Using MACE 0.3.16 with MACE-MPA-0, several runs were made to find the thickness of a film with (010) faces at which MgZnCdO3 (Cm) has a mean nearest-neighbour distance of 1.969 Å, allowing a difference of 0.002 Å. It should be kept in mind that runs are possible only at 5, 6.6, 8.3 and 10 Å.

At 8.3 Å, the first calculation gives 1.984 Å.
So far the value is too high, and one run cannot tell which way to go. The second run, at 5 Å, gives 1.959 Å.
The target lies between the results at 5 Å and 8.3 Å, so the next run is at 6.6 Å, between the two. It gives 1.970 Å.
This result is close enough to the target of 1.969 Å, and the search stops after three runs.